This section determines the biaxial strain in the (110) plane at which the volume per atom of K2Te (antifluorite) equals 45.93 Å³ to within 0.06 Å³, using MACE-MPA-0 calculations in MACE. Calculations can be carried out only at -1, -0.5, 0, +0.5 and +1 %.

The initial run is made at 0 % and yields 46.36 Å³.

The current value is too high. It is known that stretching a crystal usually gives it more volume. The search therefore moves to -0.5 %, which yields 46.07 Å³.

The last step went in the right direction but not far enough. The next run, at -1 %, further along, gives 45.77 Å³.

The available settings do not include one that reaches 45.93 Å³ within the tolerance. The results for the neighbouring settings -1 % and -0.5 % lie on either side of it, with -0.5 % the closer at 46.07 Å³. Linear interpolation between these results gives about -0.73 %.

All runs discussed in this section are summarised in the table below, in the order of execution.

```json
[
  {"strain (%)": 0, "volume per atom (Å³)": 46.36},
  {"strain (%)": -0.5, "volume per atom (Å³)": 46.07},
  {"strain (%)": -1, "volume per atom (Å³)": 45.77}
]
```